Determination of the biaxial strain in the (001) plane at which GaCuSi (P4/nmm) attains a prescribed density

This problem asks for the biaxial strain in the (001) plane that brings the density of GaCuSi (P4/nmm) to 5.783 g/cm³, within 0.007 g/cm³. Each run is a PET-MAD-S 1.6 calculation in UPET 0.3.1. Only the settings -4.5, -3, -1.5 and 0 % are available for the runs.

The first run, at −1.5 %, gives 5.767 g/cm³.

The result so far is too low, and since stretching a crystal usually lowers its density, the setting −3 % is the appropriate next step. It gives 5.802 g/cm³.

The search ends without a setting that reaches 5.783 g/cm³ within the tolerance. Between the neighbouring settings −3 % and −1.5 % the target is crossed, but neither result is close enough. Of the two, −1.5 % comes closest with 5.767 g/cm³. Interpolating linearly gives about −2.2 %.